Among 12 crystals that contain tungsten, we look for one whose density comes to 13.716 g/cm³, with a tolerance of 0.300 g/cm³. We compute the density candidate by candidate, using vdW-DF-cx in SIESTA. We already know the mean atomic mass of all candidates, as the following table shows.

```
candidate   structure  mean atomic mass (u)
WSnTe4          P-6m2                   135
WMoAs2P2           Cm                    82
WMoSe6           Amm2                    94
W4Te3S5            Pm                   107
ZrHfWN3          Imm2                    83
TaReWP3            Cm                   107
NbW              Cmme                   138
ReWTe4          P-6m2                   147
Ti3Al2W3C4       P3m1                    66
WMoN2F2         P-6m2                    58
TaW2Mo         P4/mmm                   161
TaVW2          P4/mmm                   150
```

Among crystals that contain tungsten, a higher mean atomic mass mostly goes with a higher density, according to earlier results. This guides which candidate I pick next.

For the first candidate, TaReWP3, we obtain 12.111 g/cm³. To raise the result, we look for a crystal with a higher mean atomic mass. WSnTe4, at 135 u, gives 8.153 g/cm³. Against the rule of thumb, WSnTe4 takes us further from the target. The mean atomic mass alone does not decide the outcome, and we go on. With the result below the target, we turn to a higher mean atomic mass. The candidate TaW2Mo has a mean atomic mass of 161 u and gives 16.584 g/cm³. The last two results suggest, by a straight line, a mean atomic mass of about 152 u for the target. Among the candidates left, TaVW2 (150 u) is nearest, and its result is 15.986 g/cm³. This is above the target, so we pick a crystal with a lower mean atomic mass next: NbW, with a mean atomic mass of 138 u. It gives 13.817 g/cm³. That is close enough to 13.716 g/cm³, and the search ends with this crystal.